This problem asks for the strain along [110] under uniaxial stress that brings the transverse strain of Ca3SbAs (Pm-3m) to 0.681 %, within 0.070 %. Each run is a PBEsol calculation in VASP 6.6.1. The settings for which runs can be made are limited to -2.4, -1.2, +1.2 and +2.4 %. Values between or beyond these cannot be calculated.

Starting at +2.4 %, the calculation gives -0.646 %. The result so far is too low, and since a crystal that is stretched in one direction usually shrinks across it, the setting -1.2 % is the appropriate next step. It gives 0.342 %. A linear estimate from the last two results places the target at about -2.4 %. The closest setting available, -2.4 %, gives 0.694 %. The result agrees with the target of 0.681 % within the tolerance, so the search is complete after three runs.